Sifting through crystals that contain cadmium for a given minimum direct gap

Calculations with HSE06@PBE in GPAW 26.7.0 are made one candidate at a time, to find which of 10 crystals that contain cadmium has a minimum direct gap of 5.226 eV, within 0.100 eV. The atoms sit where a prior relaxation with PBEsol placed them. Already on hand for all candidates is the mean atomic mass, given below.

```
candidate,structure,mean atomic mass (u)
CdSn2PbS4,C2/m,85.66
Mg3Zn2CdO6,P3m1,34.34
AlCdSbS4,I-4,55.63
Ga2CdTe4,I-4,108.89
CdHgS2,Pmn2_1,94.28
CdCO3,Pnma,34.48
MgAl4CdO8,F-43m,26.62
Zn3CdO4,Cm,46.57
Mg2ZnCdSe4,Pm,67.79
In2CdS4,I-4,67.18
```

Among crystals that contain cadmium, a higher mean atomic mass has mostly gone together with a smaller minimum direct gap in earlier results, and that pattern guides the search. Starting with Ga2CdTe4, the calculation gives 1.862 eV. Below the target, then. Next in line is CdCO3, chosen for its lower mean atomic mass of 34.48 u, and it gives 4.180 eV. Since the value is below the target, MgAl4CdO8 follows, its mean atomic mass of 26.62 u being lower. It returns 5.291 eV. This is the crystal the search was looking for, found after three runs.